Target: a volume per atom of 17.85 Å³, within 0.60 Å³. Candidates: 16 crystals that contain sulfur. Each is calculated in turn with LDA in SIESTA 5.4.2.

Candidates with their known mean atomic mass:

```
candidate    structure  mean atomic mass (u)
Mg4Te2SeS         P4mm                    58
In4Te2SeS           Pm                   103
MgHgS2            P3m1                    72
LiS           P6_3/mmc                    20
HgS           wurtzite                   116
In8TeSe4S3        P3m1                    91
LiBeAgS2         I-4m2                    38
ReWSn2S8          P3m1                    72
NbSn3Se4S4          Pm                    74
Zr2Hf2Se5S3       P3m1                    86
VGaS4             Cmmm                    41
GaAgSeS             Pm                    72
SnS2              R-3m                    61
PtSnS4            P2/m                    74
Mo2Sn2Se7S        P3m1                    85
Bi4Te4SeS         C2/m                   146
```

The choice is guided by earlier results for crystals that contain sulfur: where the mean atomic mass is higher, the volume per atom is mostly larger as well.

For Bi4Te4SeS, the first candidate, the volume per atom comes out as 30.95 Å³.

Too high. Next comes SnS2, with a lower mean atomic mass of 61 u. Result: 22.37 Å³.

The result exceeds the target, so a crystal with a lower mean atomic mass follows. LiBeAgS2, with 38 u, gives 14.41 Å³.

Linear estimate: a mean atomic mass of about 48 u. Nearest remaining candidate: VGaS4, at 41 u. Result: 18.09 Å³.

That matches 17.85 Å³ within the tolerance. The search stops after four runs.